Here it is shown how the strain along [001] under uniaxial stress can be found at which the volume per atom of Mn3Ge (Cu3Au type) equals 11.78 Å³ to within 0.01 Å³. Each run is a calculation with WC in GPAW 26.7.0. The choice of settings is limited, since a run can be set up only at -3, -1.5, 0, +1.5 and +3 %.

To begin with, a calculation is made at 0 %. It gives 11.75 Å³.

The result obtained so far is too low. This can be corrected by using the fact that stretching a crystal usually gives it more volume. On that basis +3 % is chosen, giving 11.81 Å³.

A straight line through the last two runs reaches the target at about +1.5 %. The nearest setting available is +1.5 %, where 11.78 Å³ is obtained.

The required accuracy has been reached, and the search is finished with three runs.